The task is to find the pressure at which YOF (R-3m) has a density of 5.458 g/cm³, to within 0.020 g/cm³, using calculations with PBEsol in GPAW 26.7.0. Only 0, 2.5, 5 and 10 GPa are available as settings for the runs, and any answer must be chosen from among them.

We begin with a run at 0 GPa, which gives 5.378 g/cm³.

Our current result is too low, and we know that pressure raises the density. This tells us which side of the range to search, and the next run, with 5 GPa, gives 5.551 g/cm³.

If we draw a straight line through the two most recent results, it meets the target near 2.3 GPa. We therefore run at 2.5 GPa, the closest setting we can use, and get 5.467 g/cm³.

The result is within the accepted tolerance, so we can stop.